The density across crystals that contain arsenic: finding a match to a target

The task is to find, among 11 crystals that contain arsenic, a crystal whose density is 3.341 g/cm³ to within 0.090 g/cm³. Candidates are computed one by one with PBEsol in VASP. The table below gives the known mean atomic mass of each candidate.

| candidate | mean atomic mass (u) |
|---|---|
| La2ScAs3 (R-3m) | 91.26 |
| ScWAs3 (cubic perovskite) | 90.71 |
| Ga4AsP3 (Cm) | 55.84 |
| BAs (I-4m2) | 42.87 |
| AlAsS3 (I4/mcm) | 39.62 |
| AlGaAsN (P3m1) | 46.41 |
| Ga4SbAs3 (P-43m) | 78.18 |
| Zn2AsP3 (P-3m1) | 49.77 |
| In3SbAs4 (R-3m) | 95.74 |
| Ga3InAs4 (P-43m) | 77.96 |
| ScAl2As3 (Immm) | 53.95 |

The choice is guided by what earlier results show for crystals that contain arsenic, namely that a higher mean atomic mass mostly comes with a higher density.

The first candidate is Zn2AsP3, with a density of 5.152 g/cm³.

Too high. The next candidate, AlAsS3, has a lower mean atomic mass (39.62 u) and gives 3.400 g/cm³.

This is the crystal we were looking for, and the search ends here.